Which of 8 crystals of space group Pnnm has a minimum optical phonon frequency of 102.60 cm⁻¹, to within 4.00 cm⁻¹? To answer this, candidates are calculated one after another with PBE, using CP2K.

The candidates and their volumes per atom, as known from earlier calculations, are summarised below.

| candidate | volume per atom (Å³) |
|---|---|
| RuSe2 | 18.93 |
| FeTe2 | 22.01 |
| IrTe2 | 25.32 |
| RuTe2 | 24.08 |
| FeP2 | 12.79 |
| FeSe2 | 16.93 |
| FeS2 | 13.73 |
| RuS2 | 15.69 |

For crystals of space group Pnnm, a larger volume per atom has mostly been accompanied by a lower minimum optical phonon frequency in earlier results. This relation is used to direct the search. The first candidate is FeTe2, whose minimum optical phonon frequency comes out as 117.53 cm⁻¹. Since the value exceeds the target, the next candidate was chosen with a larger volume per atom. This is RuTe2, at 24.08 Å³, and the result was 100.66 cm⁻¹. This crystal is therefore the one sought, and the search is concluded after two runs.